**Adjusting thickness of a film with (001) faces to reach a chosen minimum direct gap in Li2O (Pnma)**

I wanted to find the thickness of a film with (001) faces at which the minimum direct gap of Li2O (Pnma) reaches 3.58 eV, within 0.02 eV, using HSE06 calculations in VASP. Only the settings 5.8, 8.7, 11.7 and 14.6 Å are open to me for calculations.

I began with a run at 11.7 Å, which gave 3.89 eV. With the value too high and only one run done, I chose 14.6 Å as a probe. It gave 3.91 eV.

That moved away from the target. I turned to the other side and tried 8.7 Å, which gave 3.82 eV. That moved toward the target but fell short. Going further, to 5.8 Å, gave 3.59 eV. The result lies within the tolerance of the target, so no further runs are needed.